## Which biaxial strain in the (001) plane gives the target minimum direct gap in SiC (zinc blende)

For SiC (zinc blende), the minimum direct gap is to be brought to 4.457 eV within 0.005 eV by choosing the biaxial strain in the (001) plane. Runs use PBEsol in Quantum ESPRESSO. Runs are possible only at 0, +1, +2 and +3 %.

At +1 %, the first calculation gives 4.423 eV. This falls short, but a single run gives no direction. A second run, at +3 %, gives 4.358 eV. A straight line through the last two runs reaches the target at about 0.0 %. The nearest available setting, 0 %, gives 4.459 eV. That meets the target of 4.457 eV within the tolerance, so no further runs are needed.